At what biaxial strain in the (0001) plane does the mean nearest-neighbour distance of PdTe2 (CdI2 type) come to 2.749 Å, within 0.002 Å? Calculations with PBE in VASP provide the answer. I could run the calculations only at the following settings: -2, -1, 0, +1 and +2 %.

I began at +2 %, which gave 2.753 Å. The last result was too high, and because stretching a crystal usually moves its atoms apart, the following run used 0 %. It returned 2.734 Å. Since the target falls between the values at 0 % and +2 %, the next run was at +1 %, between the two. The result was 2.743 Å. The search ended without a match. The target of 2.749 Å falls between the results for the neighbouring settings +1 % and +2 %, but both lie outside the tolerance. I report +2 % as the closest, at 2.753 Å, and linear interpolation places the target near +1.6 %.